We looked for a crystal among 8 crystals of space group P4mm that contain antimony whose density of states near the Fermi level is 0.9 states/eV per atom, with a tolerance of 0.1 states/eV per atom. Each candidate was calculated in turn with LDA in VASP.

We already have the mean atomic mass for all candidates. It is given in the following table.

```
candidate   mean atomic mass (u)
Co3Cu3Sb2                     76
BaTiAg2Sb4                   111
BaHfAg2Sb4                   127
Co3Pd3Sb2                     92
Co3Ni3Sb2                     75
BaScAg2Sb4                   111
BaNbAg2Sb4                   117
BaZrAg2Sb4                   116
```

For crystals of space group P4mm that contain antimony, a higher mean atomic mass usually goes along with a lower density of states near the Fermi level, based on earlier results. This helped us choose the next candidate. For BaTiAg2Sb4, our first candidate, we get a density of states near the Fermi level of 0.5 states/eV per atom. Since this is too low, the next candidate should have a lower mean atomic mass. We chose Co3Ni3Sb2 (75 u) and got 0.9 states/eV per atom. That is close enough, so this is the one.